Problem: find the strain along [11-20] under uniaxial stress for which the minimum direct gap of WMoTe2Se2 (P-6m2) is 0.850 eV, within 0.009 eV. Method: calculations with rev-vdW-DF2, carried out in VASP. Keep in mind that the crystal can be computed at -2, -1, 0, +1 and +2 % only.

We start at 0 %. The result is 0.795 eV. The value lies below the target, but from one run we cannot tell which way to move. A run at −2 % gives 0.901 eV. A linear estimate based on the last two runs gives about −1.0 %. Running at the nearest setting, −1 %, yields 0.845 eV. Since this value lies within the tolerance, no further run is needed.

For reference, all runs from this solution are collected here in the order they were carried out.

```
strain (%)  minimum direct gap (eV)
0                             0.795
−2                            0.901
−1                            0.845
```